This section concerns the biaxial strain in the (001) plane needed for the mean nearest-neighbour distance of ZrSi2 (Cmcm) to reach 2.6005 Å, within a tolerance of 0.0010 Å. I ran PBE calculations in the unnamed plane-wave code at successive settings. Calculations can be carried out only at the following settings: 0, +1.2, +2.4 and +3.6 %.

The first run, at 0 %, gave 2.5840 Å. Given that stretching a crystal usually moves its atoms apart, and that the value so far was too low, the appropriate next setting was +1.2 %. At this setting I found 2.5906 Å. I continued in the same direction to +3.6 %, as the last step had not gone far enough. This yielded 2.6051 Å. A straight line through the last two runs reaches the target at about +2.8 %. The nearest available setting is +2.4 %, which gave 2.5978 Å. Neither +2.4 % nor +3.6 % brought the result within the tolerance, although these adjacent settings bracket the target of 2.6005 Å. The best of the two is +2.4 %, at 2.5978 Å. By linear interpolation, the target would be met at approximately +2.8 %.